### Choice of share of Na replaced by Ag for a required lattice parameter a in Na2Se (antifluorite)

The lattice parameter a of Na2Se (antifluorite) depends on the share of Na replaced by Ag. Target: 6.786 Å, tolerance 0.020 Å. Each run is a PBEsol calculation in SIESTA 5.4.2. Runs are possible at 0, 37.5, 62.5 and 100 % only.

We begin at 37.5 % and get 6.513 Å. Too low, and one point cannot show the trend. Second run at 62.5 %: 6.400 Å. Wrong direction. We move to the other side, to 0 %. Result: 6.794 Å. This is within the tolerance. The search ends after three runs.